This section searches 9 crystals that contain niobium for a maximum atomic spin moment of 2.762 μB, within 0.100 μB. Calculations are done individually with SIESTA, using LDA. The input structures were relaxed with PBEsol prior to this work. Values of density of states near the Fermi level for each candidate, from earlier calculations, are listed below.

| candidate | structure | DOS within 0.2 eV of the Fermi level (states/eV per atom) |
|---|---|---|
| NbCrN2 | R-3m | 0.515 |
| NbFePb2O6 | P4/mmm | 0.327 |
| NbMnSi2 | Pmn2_1 | 0.606 |
| TaNbCrN3 | P3m1 | 0.399 |
| Ba2NbFeO6 | P4/mmm | 0.263 |
| NbCoCu | Imma | 1.306 |
| TiNbO4 | I-4m2 | 0.647 |
| NbMoO5 | Amm2 | 0.410 |
| TaNbMn4 | F-43m | 1.728 |

In earlier results for crystals that contain niobium, density of states near the Fermi level and maximum atomic spin moment mostly change in opposite directions. Candidates are chosen accordingly. Ba2NbFeO6 is calculated first and gives 3.229 μB. Too high. Moving to a higher density of states near the Fermi level, the next run is NbMoO5 (density of states near the Fermi level 0.410 states/eV per atom), with a result of 0.001 μB. From a straight line through the two most recent results, the target lies at a density of states near the Fermi level of about 0.284 states/eV per atom. The next run is therefore NbFePb2O6 (density of states near the Fermi level 0.327 states/eV per atom), giving 2.801 μB. This is the required crystal. The search is complete after three runs.